**Selecting from crystals of space group P-43m for a required band gap**

We look for a crystal with a band gap of 0.35 eV, give or take 0.08 eV, among 10 crystals of space group P-43m. Each candidate is calculated in turn with SCAN in GPAW 26.7.0. Before these calculations, the structures were relaxed with a different method, r2SCAN.

The table below lists the mean atomic mass of each candidate, which is already known.

```
candidate  mean atomic mass (u)
Ti3SiC4                      27
ZnHg3S4                      99
Ta3SiGe4                    108
Cu3AsS4                      49
SiGe7                        67
ZnCu3S4                      48
Mg3ZnS4                      33
TaSi3Ge4                     69
SiSn3C4                      54
VCu3S4                       46
```

In crystals of space group P-43m, as earlier results show, the band gap mostly decreases as the mean atomic mass becomes higher. This served as our guide in the search.

The first candidate is Ta3SiGe4, and its band gap comes out as 0.00 eV. To bring the value up, we take TaSi3Ge4, which has a lower mean atomic mass (69 u). This gives 0.00 eV. Too low, so we move to a lower mean atomic mass. The candidate SiGe7 has 67 u and gives 0.39 eV. Since this crystal meets the target, we stop here.